For AlGa3B2N6 (Cm), the pressure is sought at which the density equals 5.19 g/cm³, within 0.01 g/cm³. Calculations with LDA, carried out in CP2K 2026.2, provide the answer. The available settings are restricted to 0, 2.5, 5 and 10 GPa, and no intermediate values can be computed.

The search begins at 10 GPa, where the value obtained is 5.40 g/cm³. The next run uses 5 GPa and gives 5.30 g/cm³. This setting was chosen because the value so far was too high, and pressure raises the density. A straight line through the last two runs reaches the target at about -0.5 GPa. The nearest available setting is 0 GPa, which gives 5.19 g/cm³. This value lies within the tolerance, so no further runs are needed.